To find the pressure giving LuNbSiGeO8 (I-4m2) a mean nearest-neighbour distance of 1.7635 Å (tolerance 0.0009 Å), a series of PET-OMAD-S calculations was carried out in UPET. Results can only be obtained for 0, 2, 4 and 8 GPa.

The initial calculation, at 4 GPa, returns 1.7543 Å.

At this stage the result is too low. It is known that pressure usually brings the atoms closer together, so the search moved to 2 GPa, which gave 1.7588 Å.

The last two runs, joined by a straight line, reach the target at approximately -0.1 GPa. The next run is therefore at 0 GPa, which gives 1.7636 Å.

That is close enough to the target of 1.7635 Å, and the search stops after three runs.